The band gap across crystals that contain germanium: looking for a given value

There are 11 crystals that contain germanium to choose from. The target is a band gap of 1.6 eV, with a tolerance of 0.1 eV. The candidates are calculated one after another with optB88-vdW in CP2K. The crystal structures had been relaxed with PBE before these calculations. The table below shows the known mean atomic mass of each candidate.

\begin{tabular}{lrr}
\hline
candidate & structure & mean atomic mass (u) \\
\hline
HfNbGe2O8 & P-4m2 & 45.39 \\
Si4GeC5 & R3m & 24.50 \\
TaGeSnC & Pmm2 & 96.08 \\
NaGe2N3 & Cmc2\_1 & 35.05 \\
Si3Ge3N8 & R3 & 29.59 \\
Zr2HfTaGe4 & Pmmm & 104.05 \\
LaPt2SiGe & P4/nmm & 125.96 \\
Ge2SnTeSe2 & P3m1 & 91.59 \\
GeSn2Te3 & P-3m1 & 115.47 \\
Si14GeSn & Amm2 & 36.53 \\
La2AlPt4Si2Ge & P4mm & 121.39 \\
\hline
\end{tabular}

The choice of candidate follows earlier results. For crystals that contain germanium, the band gap mostly falls as the mean atomic mass rises. First, Ge2SnTeSe2 is calculated. The result is 0.5 eV. This result is too low. So the next candidate should have a lower mean atomic mass. I chose Si14GeSn, with a mean atomic mass of 36.53 u. It gives 0.6 eV. The last result is below the target. So I looked for a lower mean atomic mass. Si4GeC5 has a mean atomic mass of 24.50 u and gives 1.6 eV. The target of 1.6 eV is met within the tolerance. The search over crystals took three runs.